We look among 11 crystals of three elements for an elastic constant C33 of 91.5 GPa, within 20.0 GPa. The elastic constant C33 is computed for a single candidate at a time, using r2SCAN in the unnamed code. Earlier calculations supply one number per candidate: its volume per atom. The table gives these numbers.

\begin{tabular}{lrr}
\hline
candidate & structure & volume per atom (Å³) \\
\hline
InCuTe2 & I-42d & 30.3 \\
ZrSiC2 & P3m1 & 13.3 \\
CrMoC2 & P4/mmm & 9.8 \\
TiNbCo6 & P-6m2 & 11.4 \\
HfNbSi2 & R-3m & 17.9 \\
YAlN2 & P-6m2 & 14.0 \\
LaGaRu & P4/nmm & 23.0 \\
In2MoO6 & P4\_2/mnm & 12.3 \\
LiAg3O2 & R-3m & 16.2 \\
TaRhRu2 & P4/mmm & 14.5 \\
ScAlO3 & R-3 & 10.0 \\
\hline
\end{tabular}

Earlier results for crystals of three elements show a pattern. Those with a larger volume per atom mostly have a lower elastic constant C33. This guides the choice of the next candidate. For ScAlO3, the first candidate, the elastic constant C33 is 349.0 GPa. That is too high. So the next crystal should have a larger volume per atom. We pick HfNbSi2, with 17.9 Å³. It gives 185.4 GPa. A linear estimate points to a volume per atom near 22.4 Å³. The nearest remaining candidate is LaGaRu, with 23.0 Å³. Its result is 73.7 GPa. That is close enough to 91.5 GPa. The search among the crystals ends here.